I wanted the strain along [1-100] under uniaxial stress at which MnSe (NiAs type) has a mean nearest-neighbour distance of 2.6593 Å, to within 0.0009 Å. To find it, I ran PET-OMat-S in UPET. Runs are possible at -1, -0.5, 0, +0.5 and +1 % and at no other settings.

First run: +0.5 %, result 2.6763 Å.

The result so far is too high. Since stretching a crystal usually moves its atoms apart, I moved to -0.5 %, which gives 2.6672 Å.

By a straight line through the two latest results the target lies at about -1.37 %. At -1 %, the closest available, I get 2.6591 Å.

This meets the target of 2.6593 Å within the tolerance, and I stopped after three runs.